We seek the biaxial strain in the (100) plane at which Cu4Ag (C2/m) has a density of 9.422 g/cm³. A deviation of 0.003 g/cm³ is accepted. The density is calculated with r2SCAN, using VASP. Only the settings -1, 0, +1 and +2 % can be computed. Values between them are not available.

A first calculation at -1 % yields 9.530 g/cm³. The current value is too high. We recall that stretching a crystal usually lowers its density. This points to 0 % as the next setting, and the calculation gives 9.470 g/cm³.

Drawing a straight line through the last two points, we expect the target near +0.8 %. The run at +1 %, the nearest setting, gives 9.428 g/cm³. The last step went the right way, but not far enough. The next run is at +2 %, further on. It gives 9.413 g/cm³. The target of 9.422 g/cm³ falls between the results of +1 % and +2 %, which are adjacent settings. Both miss the tolerance. We therefore report +1 % as the closest, with 9.428 g/cm³. A linear estimate gives about +1.4 % for the target.